### The density of Au5Sn (R32) as a function of strain along [1-100] under uniaxial stress

For Au5Sn (R32), we seek the strain along [1-100] under uniaxial stress that brings the density to 16.24 g/cm³, allowing a deviation of 0.01 g/cm³. The values come from VASP 6.6.1 calculations with PBE. Calculations are available at -4.5, -3, -1.5 and 0 % and at no other settings.

We begin at 0 %, where the calculation yields 16.16 g/cm³. So far the result is too low. It is known that stretching a crystal usually lowers its density, and this points the search toward -3 %. The value there is 16.24 g/cm³. The target of 16.24 g/cm³ is thereby met within the tolerance, after two runs in all.